At which biaxial strain in the (001) plane does the volume per atom of Si2GeSn (P-4m2) come to 23.55 Å³, within 0.04 Å³? The question was answered with LDA calculations carried out in VASP. Runs are available at -1.5, -0.75, 0, +0.75 and +1.5 % and at no other settings, which means the setting in question can only be one of these.

A first calculation at -1.5 % yields 23.42 Å³. It is known that stretching a crystal usually gives it more volume. With the current value too low, this pointed the search toward 0 %, and the run there gave 23.84 Å³. From a straight line through the last two runs, the target should be reached at about -1.04 %. The next run is therefore made at -0.75 %, the nearest setting available, and gives 23.63 Å³. The settings -1.5 % and -0.75 % sit next to each other and their results enclose 23.55 Å³, but both fall outside the tolerance. Of the two, -0.75 % comes closest, at 23.63 Å³. A straight line drawn between the results meets the target at roughly -1.04 %.